# Which of the films that contain zinc has the required electron affinity

Which of 14 films that contain zinc has an electron affinity of 2.2 eV, within 0.1 eV? We calculated the electron affinity for one candidate at a time with PBEsol in GPAW.

Earlier calculations give the band gap of each candidate:

```
candidate,crystal structure,film,band gap (eV)
ZnInAgTe3(010),Cm,8.9 Å,1.2
ZnP2(100),Pna2_1,18.4 Å,1.3
ZnSb2O6(001),P4_2/mnm,4.7 Å,1.0
Zn2SiO4(110),I-42d,7.5 Å,2.4
ZnS(110),zinc blende,11.4 Å,2.3
ZnTe(10-10),P6_3mc,3.7 Å,2.0
MgZnTe2(11-20),R3m,8.8 Å,2.1
MgZn2S3(11-20),P3m1,3.9 Å,2.9
MgZnHgS3(11-20),P3m1,7.9 Å,1.9
MgZnO2(010),Pmc2_1,5.6 Å,2.1
Zn2CdSeS2(100),I-4m2,4.0 Å,2.2
Zn2SeS(11-20),R3m,7.8 Å,2.2
Zn3TeSeS(100),Imm2,8.1 Å,1.6
Sr2ZnWO6(010),P2_1/c,5.6 Å,3.1
```

Going by earlier results for films that contain zinc, candidates with a larger band gap should mostly have a smaller electron affinity, so the choice is made on that basis. For ZnSb2O6(001), the first candidate, the electron affinity is 6.1 eV. Too high. A larger band gap should help, so Sr2ZnWO6(010) (3.1 eV) comes next, giving 2.2 eV. So this is the one, and the search is complete after two runs.